### A screen of films that contain lead for a desired ionisation energy

The question addressed here is which of 12 films that contain lead has an ionisation energy of 6.27 eV, within 0.08 eV. The ionisation energy is calculated with PBE in Quantum ESPRESSO 7.5 for one candidate at a time. The mean nearest-neighbour distance of each candidate, known from earlier calculations, is listed in the following table.

```
candidate         crystal structure                     film  mean nearest-neighbour distance (Å)
Pb3Se2S(11-20)                P-3m1                    8.7 Å                               2.8192
Sn4PbTe5(110)                I4/mmm                   12.9 Å                               3.0236
CdPbTeSe(11-20)                 R3m                    8.7 Å                               2.7020
SnPb4SeS4(100)                 I4mm                    8.5 Å                               2.7554
PbSO3(010)                   P2_1/m                    5.4 Å                               1.7207
Ca2PbF6(10-10)                P-3m1                   10.4 Å                               2.3005
PbTe(001)                 rock salt                   16.4 Å                               3.1595
SrPbS2(001)                       –  12 Å, Pb at the surface                               2.8623
PbS(110)                  rock salt                   10.6 Å                               2.8734
GePb3C2(11-20)                 P3m1                    4.0 Å                               2.3173
SnPb2Se2S(11-20)               P3m1                    8.6 Å                               2.7730
Pb4TeS3(100)                   C2/m                    7.1 Å                               2.7750
```

The choice of candidates is guided by earlier results for films that contain lead, in which the ionisation energy is mostly lower where the mean nearest-neighbour distance is larger.

The first candidate is PbTe(001), and its ionisation energy is calculated to be 4.64 eV. Since this is too low, a crystal with a smaller mean nearest-neighbour distance is taken next: GePb3C2(11-20), with a mean nearest-neighbour distance of 2.3173 Å, which gives 4.63 eV. Against the rule of thumb, GePb3C2(11-20) takes the value further from the target, so the mean nearest-neighbour distance evidently does not decide the outcome on its own. The search goes on from here. Because the value is below the target, PbSO3(010) is tried next, since its mean nearest-neighbour distance of 1.7207 Å is smaller. It returns 6.27 eV. With this result, the crystal in question is identified as the one that was sought, after three runs in total.